The question is at what strain along [100] under uniaxial stress the density of ZrTi4N5 (I4/m) equals 6.378 g/cm³, give or take 0.007 g/cm³. Each run is a GFN1-xTB calculation in tblite. Calculations can be done at -4.5, -3, -1.5 and 0 % and at no other setting.

The search begins at 0 %, with a result of 6.280 g/cm³. So far the result is too low. We know that stretching a crystal usually lowers its density. That points to -1.5 %, which gives 6.319 g/cm³. That was the right way, though not far enough. A run further on, at -3 %, gives 6.357 g/cm³. A straight line through the last two runs reaches the target at about -3.8 %. The nearest available setting is -4.5 %, which gives 6.394 g/cm³. Between -4.5 % and -3 % there are no other settings, and the target of 6.378 g/cm³ lies between their results. Neither result is within the tolerance, so no setting fits. The best we have is -4.5 %, giving 6.394 g/cm³. A linear estimate places the target near -3.9 %.